## Which of the crystals of space group C2/m has the maximum zone-centre phonon frequency without LO shift I want?

Among 13 crystals of space group C2/m I want to find one with a maximum zone-centre phonon frequency without LO shift of 829 cm⁻¹, within 10 cm⁻¹. The maximum zone-centre phonon frequency without LO shift is computed with SevenNet-0 in SevenNet for one candidate after another. For each candidate the volume per atom is already available from earlier calculations. I list them here.

<table>
<tr><th>candidate</th><th>volume per atom (Å³)</th></tr>
<tr><td>AlInCu2O4</td><td>12.3</td></tr>
<tr><td>Al3InO6</td><td>11.1</td></tr>
<tr><td>Ca2HfRuO6</td><td>12.5</td></tr>
<tr><td>Sc6InN7</td><td>11.6</td></tr>
<tr><td>AlGaTe3</td><td>30.0</td></tr>
<tr><td>Zr3HfN4</td><td>12.2</td></tr>
<tr><td>ZnSnO3</td><td>12.7</td></tr>
<tr><td>Pb2OF5</td><td>17.0</td></tr>
<tr><td>SrCa4O5</td><td>14.8</td></tr>
<tr><td>NaSc2CuO4</td><td>12.9</td></tr>
<tr><td>Ca2TaN3</td><td>13.1</td></tr>
<tr><td>La2AlBiO6</td><td>14.1</td></tr>
<tr><td>HfTi2TaO8</td><td>11.6</td></tr>
</table>

Earlier results tell me that, for crystals of space group C2/m, the maximum zone-centre phonon frequency without LO shift mostly goes down when the volume per atom goes up. This guides which candidate I try next.

I start with Ca2TaN3, whose maximum zone-centre phonon frequency without LO shift comes out at 587 cm⁻¹.

Too low, then. I move to Al3InO6, whose volume per atom is smaller at 11.1 Å³, and get 829 cm⁻¹.

This is close enough to the target of 829 cm⁻¹, so I stop here with this crystal after two runs.